Biaxial strain in the (001) plane as a means of setting the minimum direct gap of RbCaInP2 (P-4m2)

The question taken up next concerns RbCaInP2 (P-4m2): which biaxial strain in the (001) plane gives it a minimum direct gap of 1.110 eV, to within 0.020 eV? It is settled by calculations with r2SCAN+D3(BJ) in GPAW. The structures used here are those obtained from a preceding relaxation with PBEsol. Calculations are available at -2.4, -1.2, 0, +1.2 and +2.4 % and at no other settings.

The search opens with a run at -2.4 %, which gives 1.448 eV.

Too high a value from the first run, made at the end of the available range, leaves only one direction open. The next run therefore uses -1.2 % and gives 1.372 eV.

A straight line through the last two runs reaches the target at about +2.9 %. The nearest available setting is +2.4 %, which gives 1.113 eV.

Since this falls within the tolerance, the search is complete.